# Finding a crystal with a chosen mean nearest-neighbour distance among crystals that contain strontium

For a set of 8 crystals that contain strontium, the task is to find one with a mean nearest-neighbour distance of 2.682 Å, within 0.020 Å. Candidates are calculated one by one with PBE in CP2K 2026.2. For every candidate, the mean atomic mass is known beforehand, as shown below.

| candidate | mean atomic mass (u) |
|---|---|
| CsSrF3 (cubic perovskite) | 56 |
| BaSrTiSnO6 (Pmm2) | 49 |
| SrHfS3 (cubic perovskite) | 72 |
| SrLi2Si2 (I4/mmm) | 32 |
| SrZrNbPbO6 (P2/m) | 57 |
| SrPd2As2 (I4/mmm) | 90 |
| Sr2TiNbO6 (P4/mmm) | 41 |
| Sr4TaRhO8 (C2/m) | 54 |

For crystals that contain strontium, earlier results show that a higher mean atomic mass mostly goes with a larger mean nearest-neighbour distance, and the choice of candidates followed this trend.

The first candidate is Sr2TiNbO6, and its mean nearest-neighbour distance comes out as 2.154 Å. This is too low, so a crystal with a higher mean atomic mass is next: SrHfS3, whose mean atomic mass is 72 u. It gives 2.690 Å. This crystal is therefore the one the search was looking for.